16 crystals that contain zinc. Looking for a band gap of 1.05 eV (within 0.10 eV). One calculation per candidate, r2SCAN+rVV10 in the unnamed plane-wave code. Relaxation was done separately, with PBE.

Each candidate's mean atomic mass is already available. Here it is.

```
candidate	mean atomic mass (u)
ZrHfZn2O6 (P4/mmm)	49.6
ZnNiSn8 (C222)	107.4
NbVZnCdO7 (P1)	39.4
Li2Zn2GaSb (Pm)	56.0
ZnCrAlS4 (Imma)	38.9
Mn3Zn2Cr3C2 (P-4m2)	47.6
ScZn2Al3O8 (Cm)	27.5
Zn2Al3InO8 (Cm)	32.5
Zn2CrAl3S8 (R-3m)	37.2
MgZnO2 (P3m1)	30.4
ZnCr2S4 (spinel)	42.5
HgZnTe2 (R3m)	130.3
ZnCdSe2 (R3m)	83.9
Zn2CdHgSe4 (Pm)	95.0
MnZnO2 (P1)	38.1
MnZnS2 (Cm)	46.1
```

Earlier results on crystals that contain zinc: as the mean atomic mass rises, the band gap mostly falls. A higher mean atomic mass usually means a smaller band gap. This guides which candidate to try.

First calculation, Zn2CdHgSe4: 0.54 eV. Too low a result points to a lower mean atomic mass, and ZnCdSe2, at 83.9 u, is calculated next, yielding 1.07 eV. This is the crystal we were looking for. The search ends.